Which of 10 crystals of the NiAs type has a lattice parameter a of 3.995 Å, within 0.050 Å? We calculate the lattice parameter a for one candidate at a time with PET-OMat-S in UPET. Candidates and their known mean atomic mass:

| candidate | mean atomic mass (u) |
|---|---|
| SnBi | 164 |
| PtS | 114 |
| ZrS | 62 |
| AlP | 29 |
| CrP | 41 |
| PtPb | 201 |
| ZrAs | 83 |
| HfN | 96 |
| PdS | 69 |
| NiS | 45 |

The choice follows a trend seen in earlier results for crystals of the NiAs type. When the mean atomic mass is higher, the lattice parameter a is mostly larger too. The first candidate is ZrS. Its lattice parameter a comes out as 3.361 Å. Below the target, so we move to a higher mean atomic mass. PtS has 114 u and gives 3.755 Å. A linear estimate from the last two results gives a mean atomic mass of about 146 u. The closest remaining candidate is SnBi, at 164 u. The result is 4.539 Å. After three runs, the search stopped without a hit. The expected range for the mean atomic mass is 114 u to 164 u. This follows from the results and the rule used to pick candidates. No untried candidate is inside this range. The best result was 3.755 Å, for PtS.